Matching a desired density within a set of crystals of space group Pm-3m that contain selenium

The question here is which of 12 crystals of space group Pm-3m that contain selenium has a density of 5.2 g/cm³, within 0.2 g/cm³. The density is calculated one candidate at a time with PET-OMAD-S in UPET 0.3.1.

The mean atomic mass of each candidate is already known and is listed in the following table.

```
candidate  mean atomic mass (u)
Sr4Se3S                   77.43
LaY3Se4                   90.19
Sc4SeS3                   44.37
Cd4Se3S                   89.83
Pb4SeS3                  125.49
Ca3PbSe4                  80.41
SrCa3Se4                  65.47
Lu4SeS3                  109.38
HfSn3Se8                  97.20
La3YSe4                  102.69
Sc4Se3N                   53.84
Mg4Se3S                   45.77
```

The choice of candidates is guided by earlier results for crystals of space group Pm-3m that contain selenium, in which a higher mean atomic mass mostly came with a higher density.

The first candidate is Cd4Se3S, and its density comes out as 6.9 g/cm³. The result lies above the target. We therefore move to a lower mean atomic mass and calculate SrCa3Se4 (65.47 u), which yields 4.1 g/cm³. A straight line through the last two results places the target at a mean atomic mass of about 75.04 u. The closest remaining candidate is Sr4Se3S (77.43 u), which gives 4.4 g/cm³. To bring the value up, we go to a higher mean atomic mass. The candidate Ca3PbSe4, at 80.41 u, gives 5.1 g/cm³. This is the crystal that was looked for, so the search ends here.